Which pressure brings the lattice parameter a of MgZn5O6 (R3) to 5.6319 Å, within 0.0040 Å? PBE calculations in Quantum ESPRESSO 7.5 are made at several settings to find out. The available settings are limited to 0, 2, 4 and 6 GPa.

The run at 0 GPa comes first and gives 5.6841 Å. It is known that pressure usually shortens the lattice parameters. The value so far being too high, 2 GPa was chosen next and gave 5.6562 Å.

A straight line through the last two runs reaches the target at about 3.7 GPa. The nearest available setting, 4 GPa, gives 5.6303 Å. This lies within the tolerance of the target, so the search ends.